Search over share of Rh replaced by In for a target volume per atom in CuRhO2 (R-3m)

Search log for CuRhO2 (R-3m): which share of Rh replaced by In gives a volume per atom of 12.9 Å³, with a tolerance of 0.1 Å³? Each point is a PET-OMAD-S calculation in UPET. Runs can be done at 0, 33.3, 66.7 and 100 % only.

First run at 33.3 %: 12.2 Å³. The value lies below the target. Since one run cannot tell which direction helps, a second is made at 100 %, with 13.7 Å³. Drawing a straight line through the two latest results puts the target at about 64 %, so 66.7 % is used as the nearest available setting. Result: 12.9 Å³. That is within tolerance, so the search stops here.